Target: a minimum direct gap of 2.696 eV, within 0.100 eV, among 8 crystals that contain barium. Each candidate is calculated separately with vdW-DF2 in SIESTA. The crystal structures were relaxed beforehand with PBE. For all candidates the mean atomic mass is available in advance, as listed below.

| candidate | structure | mean atomic mass (u) |
|---|---|---|
| Ba2CdB6O12 | R-3 | 30.7 |
| Ba2TaBiO6 | R-3 | 76.1 |
| BaSeO4 | Pnma | 46.7 |
| Ba3TiO5 | I4/mcm | 60.0 |
| Ba2NbInO6 | P4/mmm | 57.8 |
| Ba2ZnB6O12 | R-3 | 28.4 |
| Ba2MgB6O12 | R-3 | 26.5 |
| Ba2SrTi3O9 | P-3m1 | 43.3 |

Earlier results for crystals that contain barium show that those with a higher mean atomic mass mostly have a smaller minimum direct gap. This guides the choice of candidates. The first candidate is Ba2MgB6O12. Its minimum direct gap comes out as 5.563 eV. This is too high, so a crystal with a higher mean atomic mass is next: Ba3TiO5, with a mean atomic mass of 60.0 u. It gives 2.784 eV. This meets the target within the tolerance, and the search among the crystals ends here.